Finding the biaxial strain in the (0001) plane at which MgZn4O5 (R3m) reaches a target volume per atom

We want the biaxial strain in the (0001) plane at which MgZn4O5 (R3m) has a volume per atom of 12.89 Å³. A tolerance of 0.04 Å³ is allowed. The runs use MACE-MPA-0 in MACE. The setting is limited to a fixed set. It can take -1.5, 0, +1.5 and +3 %, and nothing in between.

The search begins at −1.5 %, where the value is 12.16 Å³. We try 0 % next, because the value is too low and stretching a crystal usually gives it more volume. The run gives 12.38 Å³. The last two runs define a straight line. It meets the target at roughly +3.5 %. At +3 %, the nearest setting, we get 12.87 Å³. The result lies within the tolerance, so the search is over.